The task is to find, among 11 crystals that contain nitrogen, one with a minimum direct gap of 3.893 eV, within 0.100 eV. Candidates are calculated one by one with r2SCAN in GPAW. Earlier calculations give the mean nearest-neighbour distance for each candidate. The values are listed below.

| candidate | mean nearest-neighbour distance (Å) |
|---|---|
| AlGa5N6 (P3m1) | 1.94 |
| NaNO3 (R-3c) | 1.48 |
| TiBN2Cl (I-4m2) | 1.75 |
| AlB3N4 (P-4m2) | 1.63 |
| NaNO2 (Imm2) | 1.55 |
| Ga4InN5 (I-4) | 1.98 |
| Li7Au2N3 (R-3m) | 2.05 |
| RbScCdN2 (P-4m2) | 2.39 |
| RbN3 (P4/mmm) | 1.65 |
| LuN (rock salt) | 2.37 |
| MgCN2 (P6_3/mmc) | 1.47 |

The choice is guided by earlier results. For crystals that contain nitrogen, a larger mean nearest-neighbour distance mostly means a smaller minimum direct gap.

First comes TiBN2Cl. The calculated minimum direct gap is 1.636 eV. This is too low. The next candidate should have a smaller mean nearest-neighbour distance. MgCN2, at 1.47 Å, gives 4.590 eV. The last two results, joined by a straight line, suggest a mean nearest-neighbour distance of about 1.54 Å. Next is NaNO2, whose mean nearest-neighbour distance of 1.55 Å comes nearest. It gives 3.024 eV. By a linear estimate, the target corresponds to a mean nearest-neighbour distance of about 1.51 Å. Among those left, NaNO3 (1.48 Å) is closest. The calculation gives 3.923 eV. This crystal meets the target. No further candidates are needed.